**Screening of crystals that contain nitrogen for transverse speed of sound**

Among 14 crystals that contain nitrogen, a crystal is sought whose transverse speed of sound equals 3.581 km/s, within 0.060 km/s. Each candidate is calculated in turn with SevenNet-l3i5 in SevenNet.

For all candidates, the mean atomic mass is known already, as listed here.

| candidate | mean atomic mass (u) |
|---|---|
| HfTiVN3 (P-3m1) | 53.2 |
| Ti4C3N (Pm-3m) | 30.2 |
| Al3AsPN (P3m1) | 33.5 |
| ZrHfSiN3 (P3m1) | 56.6 |
| WN (wurtzite) | 98.9 |
| ZrHfTi2N4O2 (P1) | 45.3 |
| HfTiCr2N4 (P2/m) | 48.3 |
| HfMoN2 (P-3m1) | 75.6 |
| Hf2Cr3CN4 (R-3m) | 58.1 |
| TiTaN2 (P3m1) | 64.2 |
| YGaN2 (Pmc2_1) | 46.7 |
| W6P5N (P-62m) | 106.0 |
| AlInSbN (R3m) | 69.4 |
| ZrSiN2O (Cc) | 32.7 |

Previous results show a trend within crystals that contain nitrogen: a higher mean atomic mass mostly goes with a lower transverse speed of sound. The search uses this to choose.

As a starting point, ZrHfSiN3 is calculated, giving a transverse speed of sound of 3.461 km/s.

Since the result falls short of the target, the next candidate is HfTiCr2N4, with a lower mean atomic mass of 48.3 u. Its result is 2.486 km/s.

The rule of thumb fails for HfTiCr2N4, whose result moved away from the target, indicating that the mean atomic mass does not account for everything. More candidates follow. A lower mean atomic mass is needed after this low result, and ZrSiN2O, at 32.7 u, is calculated next, giving 3.591 km/s.

That crystal meets the target of 3.581 km/s, and the search stops here.